This search concerns Zr4Al2SbP (Pm). We want the biaxial strain in the (001) plane at which its volume per atom is 20.15 Å³, within 0.04 Å³. All runs use PBE in CP2K. You can run the calculation at -1.5, 0, +1.5 and +3 %, but at no other setting.

The search starts at 0 %, with a result of 19.87 Å³. The current value is too low. Because stretching a crystal usually gives it more volume, the next setting is +1.5 %. This run gives 20.16 Å³. This lies within the tolerance. The search took two runs.